**A search over biaxial strain in the (001) plane for a target basal-plane lattice thermal conductivity at 300 K in Si (diamond)**

At which biaxial strain in the (001) plane does Si (diamond) reach a basal-plane lattice thermal conductivity at 300 K of 130.5 W/(m K), within 0.3 W/(m K)? We determine this by PBEsol calculations with GPAW. Keep in mind that calculations are possible at -1, -0.5, +0.5 and +1 % and at no other settings.

We start at −1 % and obtain 129.8 W/(m K). The first run used a setting at one end of the available range, and its result came out too low. Only settings on one side are left to try, so the next run uses +0.5 %. It gives 132.8 W/(m K).

Drawing a straight line through the last two results, we expect the target near −0.65 %. The closest setting we can use is −0.5 %. It gives 131.3 W/(m K). The target of 130.5 W/(m K) is enclosed by the results for −1 % and −0.5 %, two neighbouring settings, but the tolerance is met by neither. The nearer result belongs to −1 % and is 129.8 W/(m K). If one joins the two results by a straight line, it crosses the target at about −0.77 %.